The question was at which biaxial strain in the (0001) plane the minimum direct gap of GaAlN2 (P3m1) reaches 4.075 eV, within 0.020 eV. We answered it with GLLB-SC calculations in GPAW. We did not relax the structures again. They had been relaxed earlier with PBE. Calculations could be set up at 0, +0.75, +1.5 and +2.25 % and at no other settings.

A first run was made at 0 % and gave 4.310 eV. After the first run at the end of the range gave too high a value, the only settings left were on one side of it. We ran +0.75 % next. The result was 4.237 eV. Drawing a straight line through the last two results put the target near +2.41 %. The closest setting we could use was +2.25 %. It gave 3.886 eV. A linear estimate from the last two runs gave about +1.44 %. At +1.5 %, the nearest available setting, the result was 4.068 eV. With that, the target was met and the search was closed.